# A search among films with (11-20) faces that contain tellurium for a specified electron affinity

The aim is to find, among 12 films with (11-20) faces that contain tellurium, a crystal whose electron affinity is 3.27 eV to within 0.03 eV. Candidates are calculated one after another using PBEsol in GPAW. All calculations start from geometries previously relaxed with PBE.

Values of the band gap, known from earlier calculations, are listed for all candidates below.

<table>
<tr><th>candidate</th><th>crystal structure</th><th>film</th><th>band gap (eV)</th></tr>
<tr><td>ZnCdTeSe(11-20)</td><td>P3m1</td><td>8.7 Å</td><td>1.46</td></tr>
<tr><td>Pb3TeSeS(11-20)</td><td>P3m1</td><td>6.6 Å</td><td>0.66</td></tr>
<tr><td>MgCd2Te2Se(11-20)</td><td>P3m1</td><td>9.1 Å</td><td>1.51</td></tr>
<tr><td>GeTe(11-20)</td><td>R3m</td><td>16.9 Å</td><td>0.70</td></tr>
<tr><td>MgZn2Te3(11-20)</td><td>P3m1</td><td>8.9 Å</td><td>1.89</td></tr>
<tr><td>Zn2CdTe3(11-20)</td><td>P3m1</td><td>8.9 Å</td><td>1.59</td></tr>
<tr><td>GeSn2Te2Se(11-20)</td><td>P3m1</td><td>6.5 Å</td><td>0.64</td></tr>
<tr><td>Zn4TeSe2S(11-20)</td><td>P3m1</td><td>10.2 Å</td><td>1.57</td></tr>
<tr><td>HgZnTe2(11-20)</td><td>P3m1</td><td>6.8 Å</td><td>1.45</td></tr>
<tr><td>Be2Cd2TeS3(11-20)</td><td>P3m1</td><td>7.8 Å</td><td>1.68</td></tr>
<tr><td>BeTe(11-20)</td><td>wurtzite</td><td>14.0 Å</td><td>2.06</td></tr>
<tr><td>Mg3TeSeS(11-20)</td><td>P3m1</td><td>4.3 Å</td><td>3.13</td></tr>
</table>

The selection is guided by a trend seen in earlier results for films with (11-20) faces that contain tellurium: those with a larger band gap tend to have a smaller electron affinity. The search starts with MgZn2Te3(11-20), and the result is 3.58 eV. Since the value exceeds the target, the next candidate has a larger band gap. This is BeTe(11-20) (2.06 eV), which yields 3.26 eV. Since the value is sufficiently close to the target of 3.27 eV, this is the crystal that was being looked for. The search required two runs.